**Reaching a target maximum zone-centre phonon frequency without LO shift for ZrO2 (P4_2/nmc) by adjusting the strain along [110] under uniaxial stress**

Here is our question. At which strain along [110] under uniaxial stress does the maximum zone-centre phonon frequency without LO shift of ZrO2 (P4_2/nmc) reach 612.16 cm⁻¹, within 0.60 cm⁻¹? We answer it with PBE calculations in the unnamed code. Keep in mind that only a few settings are available. They are -0.5, 0, +0.5 and +1 %.

First we try 0 %. We obtain 619.24 cm⁻¹.

We are too high. A single run cannot show the right direction. The second run, at −0.5 %, gives 623.06 cm⁻¹.

A straight line through the two latest points crosses the target at roughly +0.93 %. So we go to +1 %, the nearest setting. This gives 611.98 cm⁻¹.

That is what we wanted. The target of 612.16 cm⁻¹ is reached within the tolerance, and the search ends after three runs.